At which biaxial strain in the (001) plane does the mean nearest-neighbour distance of SiGe2SnO8 (Cmm2) hit 1.8607 Å, within 0.0010 Å? We find out by running MACE-MPA-0+D3(BJ) calculations in MACE 0.3.16. For this study, runs are limited to -2, -1, 0, +1 and +2 %, with nothing in between.

Our first run is at 0 %. It comes out at 1.8566 Å.

So far the result is too low. We know that stretching a crystal usually moves its atoms apart, so that points to +1 % as the next setting. It gives 1.8613 Å.

That result is within the tolerance, which wraps up the search after two runs.

For the record, an interpolation between runs puts exactly 1.8607 Å at about +0.87 %.